Using PET-OMat-S in UPET, we look through 15 crystals of space group P-42m one by one for a maximum zone-centre phonon frequency without LO shift of 182.8 cm⁻¹, within 20.0 cm⁻¹.

The table below lists the mean nearest-neighbour distance for each candidate, taken from earlier calculations.

```
candidate     mean nearest-neighbour distance (Å)
Al5Ga2InN8                                  1.932
B4SbAs2P                                    2.066
ZrHf2TiO8                                   2.004
Li2AuAsS4                                   2.316
ScAlGa2N4                                   1.959
Zn3Cd3As4                                   2.655
Cu2AuAsS4                                   2.331
Mg3Cd3Sb4                                   2.917
MgZn5Sb4                                    2.762
NaLi2CuMoSe4                                2.526
Mg2CdCu3Sb4                                 2.701
Mg3Cd3As4                                   2.726
ZnGa6SiN8                                   1.888
MgZn5Bi4                                    2.854
Mg3Cd3P4                                    2.637
```

Previous results for crystals of space group P-42m point to a trend: a larger mean nearest-neighbour distance mostly comes with a lower maximum zone-centre phonon frequency without LO shift. The search follows this trend.

We start with Mg3Cd3As4, which gives 278.8 cm⁻¹. The result is too high. Choosing a larger mean nearest-neighbour distance, we take MgZn5Bi4, whose mean nearest-neighbour distance is 2.854 Å, and get 192.7 cm⁻¹. That matches the target of 182.8 cm⁻¹, and the search stops after two runs.